Tuning the mean nearest-neighbour distance of AlB2AsP2 (Imm2) by strain along [010] under uniaxial stress

The target is a mean nearest-neighbour distance of 2.0718 Å for AlB2AsP2 (Imm2), within 0.0006 Å. We calculate with PBEsol in GPAW 26.7.0 to locate the strain along [010] under uniaxial stress that gives it. Runs are available at -3, -2, -1 and 0 % and at no other setting.

The first run, at 0 %, gives 2.0785 Å. It is known that stretching a crystal usually moves its atoms apart. As the present result is too high, the search continues with -1 % and finds 2.0761 Å. Drawing a straight line through the last two results places the target near -2.8 %. We take -3 %, the nearest setting we can use, and obtain 2.0656 Å. A straight line through the two latest points meets the target near -1.8 %. At -2 %, the closest available setting, we obtain 2.0718 Å. The value is close enough to the target, so the search concludes after four runs.